Which of 8 crystals that contain tin has a Young's modulus of 220.93 GPa, within 2.00 GPa? The Young's modulus is calculated with PET-MAD-S 1.6 in UPET, one candidate at a time.

The following values of volume per atom come from earlier calculations on the candidates.

```json
[
  {"candidate": "SnAs (rock salt)", "volume per atom (Å³)": 23.904},
  {"candidate": "Ge2SnS3 (P-3m1)", "volume per atom (Å³)": 21.481},
  {"candidate": "Ge4Sn7C3 (R3m)", "volume per atom (Å³)": 22.865},
  {"candidate": "Sn3PbSe4 (Pm-3m)", "volume per atom (Å³)": 27.988},
  {"candidate": "Mg4SiGe2SnN8 (P1)", "volume per atom (Å³)": 11.992},
  {"candidate": "Si7GeSn3C3 (Cm)", "volume per atom (Å³)": 18.088},
  {"candidate": "Ni3Sn2P2 (R-3m)", "volume per atom (Å³)": 15.559},
  {"candidate": "Si10GeSn5 (P2)", "volume per atom (Å³)": 24.492}
]
```

In earlier results for crystals that contain tin, those whose volume per atom is larger mostly have a lower Young's modulus. The selection follows this rule, restricted to crystals that contain tin.

First candidate: Si7GeSn3C3, giving 127.10 GPa. Too low: the search moves to a smaller volume per atom, choosing Mg4SiGe2SnN8 (11.992 Å³). The result is 221.50 GPa. This crystal is the one that was looked for. No further candidates are checked.